## Searching films that contain zinc for a wanted ionisation energy

Which of these 10 films that contain zinc has an ionisation energy of 5.62 eV, within 0.06 eV? The ionisation energy is calculated with PBE in VASP, one candidate at a time.

The band gap of every candidate is already known from earlier calculations:

| candidate | crystal structure | film | band gap (eV) |
|---|---|---|---|
| ZnGeO3(11-20) | R-3 | 5.0 Å | 1.91 |
| ZnHgSeS(11-20) | P3m1 | 6.2 Å | 1.60 |
| MgZnO2(010) | Cm | 5.0 Å | 2.10 |
| ZnCd2S3(100) | I-4m2 | 4.1 Å | 2.18 |
| Zn5Se2S3(11-20) | R3m | 5.9 Å | 2.39 |
| SrZn2As2(11-20) | P-3m1 | 4.3 Å | 1.33 |
| Li5Zn7Ag2P7(110) | – | 14 Å, Ag at the surface | 0.57 |
| SrZnCdP2(0001) | – | 15 Å, Zn at the surface | 0.48 |
| ZnHgTeS(11-20) | P3m1 | 6.5 Å | 1.39 |
| Zn3Si2GeN6(10-10) | P31m | 9.4 Å | 0.70 |

The choice is guided by earlier results for films that contain zinc, where the ionisation energy is mostly higher when the band gap is larger. A first calculation for Zn5Se2S3(11-20) gives an ionisation energy of 6.03 eV. That is too high, so next comes a crystal with a smaller band gap: MgZnO2(010), at 2.10 eV. It gives 5.63 eV. So this is the crystal we were looking for.